We want to find the biaxial strain in the (10-10) plane at which Ta3AlC2 (P6_3/mmc) has a mean nearest-neighbour distance of 2.2978 Å, give or take 0.0010 Å. To do so, we run calculations with PET-OMat-S in UPET 0.3.1. Only the following settings can be computed: -2.4, -1.2, 0, +1.2 and +2.4 %.

The search opens at +2.4 %, with a result of 2.3058 Å.

It is known that stretching a crystal usually moves its atoms apart. Because the result obtained so far is too high, the next run uses 0 %, and it yields 2.2983 Å. This result is within the tolerance, which brings the search to an end.